### Selecting one of the crystals that contain oxygen by density

The aim was to find, among 14 crystals that contain oxygen, one whose density is 5.789 g/cm³ to within 0.200 g/cm³. I used PBE in the unnamed code and calculated one candidate at a time.

The mean atomic mass of each candidate is already known and is listed below.

```
candidate	structure	mean atomic mass (u)
ZnWO3	C2/m	59.4
Li2TiCoO4	Cm	23.1
Zr2HfTiSi4O16	C2	32.4
Ca4BiAsO	I4mm	65.7
Mg2Zn3O5	Imm2	32.5
Mg3Zn4CdO8	Pm	35.9
EuGd2O3	Imm2	85.7
GaPO4	I-4	27.4
HfO2	I4_1/amd	70.2
SrNb2PbO6	I-42m	57.7
SnO2	I4_1/amd	50.2
BaSrO4	Pmmn	48.2
BaSrTi2O6	P4/mmm	41.7
La2CoSnO6	Fm-3m	55.1
```

Among crystals that contain oxygen, earlier results show that those with a higher mean atomic mass mostly have a higher density. I used this to guide the choice. The first candidate is BaSrO4, and its density comes out as 5.099 g/cm³. That is too low, so I turned next to a crystal with a higher mean atomic mass: La2CoSnO6, whose mean atomic mass is 55.1 u. It gives 7.010 g/cm³. A straight line through the last two results puts the target at a mean atomic mass of about 50.7 u. Of the remaining candidates, SnO2 comes nearest, at 50.2 u. It gives 5.882 g/cm³. I therefore take this crystal as the answer to the search, after three runs in total.